This search looked for the pressure that brought the lattice parameter a of RbPbBr3 (cubic perovskite) to 5.6920 Å, with a tolerance of 0.0200 Å, using MACE-MPA-0 in MACE 0.3.16. The workflow allowed runs at 0, 2, 4 and 6 GPa and at no other settings.

A first calculation was made at 0 GPa. The result was 5.9931 Å. The run left the value too high. As pressure usually shortens the lattice parameters, the setting was moved to 2 GPa, and the result was 5.8214 Å. A linear estimate from the last two runs put the target at about 3.5 GPa, so the next run was made at the nearest available setting, 4 GPa. It gave 5.6849 Å. This met the tolerance, and no further runs were needed. In total, three runs were made.